### Tuning the volume per atom of MgPb2SeS2 (P-3m1) by biaxial strain in the (0001) plane

At which biaxial strain in the (0001) plane does the volume per atom of MgPb2SeS2 (P-3m1) come to 25.581 Å³, within 0.040 Å³? We answer this with rev-vdW-DF2 calculations in CP2K 2026.2. Calculations are available only at 0, +1, +2 and +3 %.

The first run, at 0 %, gives 25.039 Å³. It is known that stretching a crystal usually gives it more volume. As the result was too low, the search moved to +2 % and obtained 25.597 Å³. The result meets the target of 25.581 Å³ within the tolerance, ending the search after two runs. Interpolation between the runs places the exact value of 25.581 Å³ at about +1.94 %.